### Finding the pressure that gives LaGa2BiO6 (P4/mmm) a chosen minimum direct gap

The question here is which pressure sets the minimum direct gap of LaGa2BiO6 (P4/mmm) to 2.65 eV, within 0.01 eV, and we answer it with LDA calculations in GPAW 26.7.0. The calculations start from crystal structures relaxed with PBE. The available settings are 0, 3, 6, 9 and 12 GPa, and no others.

The first run, at 12 GPa, gives 2.94 eV. A first result above the target at the outermost setting leaves only one direction open. The search therefore turns to 6 GPa and finds 2.80 eV. The last two runs, joined by a straight line, point to about -0.4 GPa. At 0 GPa, the nearest available setting, the result is 2.64 eV. This is close enough to the target of 2.65 eV, which ends the search after three runs.

The following table gathers all runs from this section in the order of their execution.

```
pressure (GPa)  minimum direct gap (eV)
12                                 2.94
6                                  2.80
0                                  2.64
```